The aim is to find, among 11 crystals of space group P3m1, one with a maximum zone-centre phonon frequency without LO shift of 283 cm⁻¹ to within 9 cm⁻¹. Candidates are calculated one after another using PBE+D3(BJ) in VASP 6.6.1. Known from earlier calculations, the volume per atom of the candidates is as follows.

<table>
<tr><th>candidate</th><th>volume per atom (Å³)</th></tr>
<tr><td>AlBiAsP</td><td>26.9</td></tr>
<tr><td>Zr2HfSeS5</td><td>22.1</td></tr>
<tr><td>CrWSe2S2</td><td>17.8</td></tr>
<tr><td>In4SeS3</td><td>27.1</td></tr>
<tr><td>ZnSnO2</td><td>15.4</td></tr>
<tr><td>YAlO3</td><td>12.0</td></tr>
<tr><td>ZnCdSeS</td><td>23.8</td></tr>
<tr><td>In4TeSe2S</td><td>29.9</td></tr>
<tr><td>Ga2In2TeSe3</td><td>28.4</td></tr>
<tr><td>Zn2PCl</td><td>22.1</td></tr>
<tr><td>Cd2AsBr</td><td>31.1</td></tr>
</table>

Earlier results for crystals of space group P3m1 show that those with a larger volume per atom mostly have a lower maximum zone-centre phonon frequency without LO shift, and this guides the choice. As a starting point, In4TeSe2S is calculated, giving a maximum zone-centre phonon frequency without LO shift of 244 cm⁻¹. Since the result falls short of the target, the next candidate is In4SeS3, with a smaller volume per atom of 27.1 Å³. Its result is 281 cm⁻¹. This crystal is therefore the one sought, and the search ends.